The minimum direct gap of crystals of three elements: a search for a wanted value

Which of these 10 crystals of three elements has a minimum direct gap of 4.09 eV, within 0.10 eV? To find out, we calculate the minimum direct gap candidate by candidate, with r2SCAN in VASP. The table below summarizes the volume per atom of each candidate, taken from earlier calculations.

| candidate | structure | volume per atom (Å³) |
|---|---|---|
| Sr3WO6 | R-3 | 16.115 |
| Ge2SiN4 | I-42d | 10.686 |
| Al3InN4 | Pm-3m | 9.588 |
| Tl2SnI6 | Fm-3m | 41.459 |
| MgHgS2 | I-42d | 24.232 |
| Y2SeO2 | I4/mmm | 17.629 |
| In2HgTe4 | I-4 | 36.280 |
| Ga2BiSe4 | P4/nnc | 27.965 |
| MgZn3O4 | Cc | 11.854 |
| ScIn3N4 | P-43m | 15.361 |

In earlier results for crystals of three elements, crystals whose volume per atom is larger mostly have a minimum direct gap that is smaller. This gives us a reasonable order in which to try the candidates.

We begin with Y2SeO2, which gives 3.08 eV. Since the value is too low, the next candidate should have a smaller volume per atom. We take Al3InN4, with 9.588 Å³, which gives 4.07 eV. That matches the target of 4.09 eV, so this is the crystal we wanted, and the search is complete after two runs.